### Finding the pressure that gives W6Mo (C2/m) a chosen lattice parameter b

Which pressure gives W6Mo (C2/m) a lattice parameter b of 4.4726 Å? A deviation of up to 0.0030 Å is accepted. The lattice parameter b is calculated with r2SCAN in VASP. Only 0, 3, 6 and 12 GPa are open to calculation.

Start at 0 GPa. This gives 4.4806 Å. So far the result is too high. We know that pressure usually shortens the lattice parameters. That points to 6 GPa, which gives 4.4533 Å. A linear estimate from the last two points gives about 1.8 GPa. We run the closest available setting, 3 GPa, and get 4.4666 Å. The search ends without a match. The target, 4.4726 Å, lies between the results for 0 GPa and 3 GPa, and both miss the tolerance. Closest: 3 GPa, giving 4.4666 Å. Linear interpolation puts the target near 1.7 GPa.